Searching crystals that contain gallium for a given transverse speed of sound

Here the aim is to find, among 14 crystals that contain gallium, one with a transverse speed of sound of 4.2 km/s, within 0.1 km/s. The calculations use PET-OMat-S+D3(BJ) in UPET 0.3.1 and cover one candidate at a time.

Below, the volume per atom of each candidate is given. All values stem from earlier calculations.

| candidate | volume per atom (Å³) |
|---|---|
| Ga4InAsP4 (I-4) | 21.7 |
| Ga3InN4 (P-4m2) | 12.5 |
| AlGa5As2P4 (Cm) | 21.0 |
| AlGa4In2Sb7 (Imm2) | 30.6 |
| GaAl3As4 (P-43m) | 22.8 |
| Ga5InP6 (P3m1) | 21.1 |
| Al6GaAs7 (I-4m2) | 22.8 |
| AlGa4InAs6 (R3) | 23.8 |
| Ga2InSb3 (P6_3mc) | 30.9 |
| Sc5AlGaN7 (Cm) | 10.6 |
| GaInSb2 (P3m1) | 32.0 |
| AlGa3InAsP4 (Cm) | 21.6 |
| Ga2TeSe2 (P1) | 26.7 |
| AlGa4InN6 (R3) | 11.9 |

For crystals that contain gallium, a larger volume per atom mostly goes with a lower transverse speed of sound. The search uses this as a guide.

First, Al6GaAs7 is calculated. The result is 3.2 km/s.

This lies below the target. A crystal with a smaller volume per atom is tried next: Ga3InN4, at 12.5 Å³. The result is 3.8 km/s.

This falls short of the target. The next crystal, Sc5AlGaN7, has a smaller volume per atom of 10.6 Å³. Its result is 5.4 km/s.

A linear estimate from the last two results places the target near a volume per atom of 12.0 Å³. The closest remaining candidate is AlGa4InN6 (11.9 Å³). It gives 4.1 km/s.

That matches the target. No further crystal needs to be checked.